For Al3Ga3As5N (Pmm2), the biaxial strain in the (001) plane is sought at which a density of 4.345 g/cm³ is obtained, with a tolerance of 0.006 g/cm³. All runs were carried out with MACE-MPA-0 in MACE. Only the settings -1.6, -0.8, 0, +0.8 and +1.6 % could be sampled in the runs.

A first run at -1.6 % gives 4.470 g/cm³. Because stretching a crystal usually lowers its density, and the current value is too high, the search was moved to 0 %. There, 4.405 g/cm³ was obtained. The straight line through the two latest values crosses the target at roughly +1.48 %. Accordingly, +1.6 % is chosen as the nearest available setting, and 4.348 g/cm³ is obtained. The target of 4.345 g/cm³ is met at +1.6 %, where 4.348 g/cm³ is obtained.

The runs are summarized below in chronological order.

| strain (%) | density (g/cm³) |
|---|---|
| -1.6 | 4.470 |
| 0 | 4.405 |
| 1.6 | 4.348 |